# Matching a wanted density within crystals that contain selenium

Which of these 9 crystals that contain selenium has a density of 5.636 g/cm³, within 0.070 g/cm³? We calculate the density one candidate at a time with r2SCAN in the unnamed plane-wave code.

The mean atomic mass of each candidate is already known and listed here.

<table>
<tr><th>candidate</th><th>structure</th><th>mean atomic mass (u)</th></tr>
<tr><td>Zn3Be2SeS4</td><td>R3m</td><td>42.14</td></tr>
<tr><td>CdSe</td><td>zinc blende</td><td>95.69</td></tr>
<tr><td>Al2TeSeS</td><td>Cc</td><td>58.52</td></tr>
<tr><td>Ba2ZnCdSe2O2</td><td>Pm</td><td>80.30</td></tr>
<tr><td>BaLiAgGeSe4</td><td>I-4</td><td>80.08</td></tr>
<tr><td>Pb6TeSe5</td><td>P-6m2</td><td>147.14</td></tr>
<tr><td>AlAgSe2</td><td>P3m1</td><td>73.20</td></tr>
<tr><td>MgGeSe3</td><td>R-3</td><td>66.77</td></tr>
<tr><td>Sc2SeS</td><td>R-3m</td><td>50.24</td></tr>
</table>

In earlier results for crystals that contain selenium, the density was mostly higher where the mean atomic mass was higher. This tells us which candidate to try next.

1. For MgGeSe3, the first candidate, the density is 4.921 g/cm³.
2. Below the target, so a higher mean atomic mass is next: Ba2ZnCdSe2O2 with 80.30 u. Result: 5.655 g/cm³.

This is the crystal we were after, found after two runs.